### Finding a crystal with a target density among crystals that contain silver

The task is to find which of 17 crystals that contain silver reaches a density of 6.63 g/cm³ ±0.20 g/cm³. Candidates are run one by one with r2SCAN in VASP.

The mean atomic mass is already known for each candidate:

```
candidate    structure  mean atomic mass (u)
Ta2Cu3Ag          P3m1                110.07
AlCu3Ag4          Pmm2                 81.14
AlAgTeS     I2_12_12_1                 73.63
Sc2TiNbAg4        Pmm2                 82.77
Ag2SbPS6            Cm                 56.08
Al4AgAu2Pt        P2_1                100.60
CuAg              C2/m                 85.71
MnAg3       Cu3Au type                 94.64
In2NiAgAu         P3m1                118.63
CuAg2AsS4          I-4                 60.31
Al8Cu3Ag          C222                 42.86
Mn2GaAgSe4       I-42m                 75.42
Ag3Sn4            Amm2                114.06
Ag3SeNO3           R3c                 58.07
Cu3AgP4Se4          Pm                 61.52
LiAg7O4           R-3m                 68.84
HfGa2Ag         P4/mmm                106.45
```

For crystals that contain silver, previous calculations show mean atomic mass and density mostly rising together: a higher mean atomic mass, a higher density. The choice follows from that. Ag2SbPS6 goes first and gives a density of 3.97 g/cm³. As the value fell short of the target, AlCu3Ag4, whose mean atomic mass is higher at 81.14 u, was calculated next and gave 9.05 g/cm³. Joining the last two results by a straight line, the target falls at a mean atomic mass of about 69.20 u. Next is LiAg7O4, at 68.84 u: 6.68 g/cm³. That is the one, so no further candidates need to be checked.